Screening crystals that contain aluminium for a target shear modulus

Among 10 crystals that contain aluminium, we search for one with a shear modulus of 57.45 GPa within 3.00 GPa, calculating each candidate separately with MACE-MPA-0 in MACE.

From earlier calculations we already have the volume per atom for every candidate:

| candidate | structure | volume per atom (Å³) |
|---|---|---|
| Mg3Al2SnO8 | Cm | 11.049 |
| NbAl10W | P312 | 15.423 |
| Ti4AlCdC2 | P-6m2 | 14.475 |
| AlGa2Sb2As | Imm2 | 27.583 |
| AlInO3 | cubic perovskite | 10.415 |
| Al2Ga3Co5 | R-3m | 11.796 |
| AlGa2In2As5 | P1 | 25.925 |
| AlIn5PN5 | P3m1 | 16.504 |
| AlGaB2N4 | Cm | 8.401 |
| Al2CS | P-4m2 | 15.302 |

Earlier results for crystals that contain aluminium show that those with a larger volume per atom mostly have a lower shear modulus. This guides the choice of the next candidate.

A first calculation on Mg3Al2SnO8 returns 70.79 GPa. To bring the value down, Ti4AlCdC2 is calculated (volume per atom 14.475 Å³, larger): 70.83 GPa. Here the rule of thumb fails: Ti4AlCdC2 lies further from the target, so more than volume per atom matters. The search proceeds. To bring the result down, the search picks a crystal with a larger volume per atom: AlIn5PN5 (16.504 Å³). It gives 35.57 GPa. A straight line through the last two results puts the target at a volume per atom of about 15.245 Å³. Of the remaining candidates, Al2CS (15.302 Å³) comes nearest and gives 58.63 GPa. This is the crystal we were looking for, so the search ends.